The biaxial strain in the (001) plane at which GaInN2 (P-4m2) has a mean nearest-neighbour distance of 2.014 Å (tolerance 0.001 Å) is determined from a series of PBEsol calculations with Quantum ESPRESSO. Calculations are available only at -0.5, 0, +0.5 and +1 %.

The first run, at +0.5 %, gives 2.017 Å. It is known that stretching a crystal usually moves its atoms apart. As the value so far is too high, the search continued with -0.5 %. The result was 2.011 Å. A straight line through the last two runs reaches the target at about 0.00 %. The nearest available setting is 0 %, which gives 2.014 Å. This is within the tolerance of the target, and the search ends.